**Which of the titanium vacancies has the wanted defect formation energy**

The aim is to identify, among 9 titanium vacancies, a crystal with a defect formation energy of 2.2 eV within 0.5 eV, calculating the defect formation energy of one candidate after another with SevenNet-l3i5 in SevenNet 0.13.0.

For each candidate the outward shift of the neighbours is already known from earlier calculations, and these values are collected in the following table.

```
candidate	crystal structure	defect	mean outward shift of neighbours (Å)
TiTaNbC3	P3m1	Ti vacancy, cell of 23 atoms	0.078
Ti2NbCN2	Amm2	Ti vacancy (site 1 of 4), cell of 23 atoms	0.083
BaSrTi2O6	P4mm	Ti vacancy (site 1 of 2), cell of 29 atoms	0.141
Ti3CN2	I4/mmm	Ti vacancy (next to 4 C and 2 N), cell of 29 atoms	0.084
Ti4CN3	Cmmm	Ti vacancy (next to 1 C and 5 N), cell of 31 atoms	0.088
TiTaB4	P6/mmm	Ti vacancy, cell of 23 atoms	0.003
Ti3IrSi4	Pmc2_1	Ti vacancy (site 3 of 3), cell of 31 atoms	-0.201
ZrTi3O8	Cmmm	Ti vacancy (site 2 of 2), cell of 23 atoms	0.132
HfTiN2	P4/mmm	Ti vacancy, +2% biaxial strain in the (001) plane, cell of 31 atoms	0.116
```

Earlier results for titanium vacancies point to a tendency for the defect formation energy to be higher when the outward shift of the neighbours is larger, and the search makes use of this.

The search opens with the Ti vacancy in TiTaNbC3, for which the result is 6.3 eV.

The value is too high, which points to a smaller outward shift of the neighbours. The next choice, the Ti vacancy in TiTaB4 at 0.003 Å, yields 3.7 eV.

That is too high, so a crystal with a smaller outward shift of the neighbours is chosen next: the Ti vacancy in Ti3IrSi4, whose outward shift of the neighbours is −0.201 Å. It gives 2.3 eV.

This meets the target of 2.2 eV within the tolerance, so this crystal is the match, after three runs.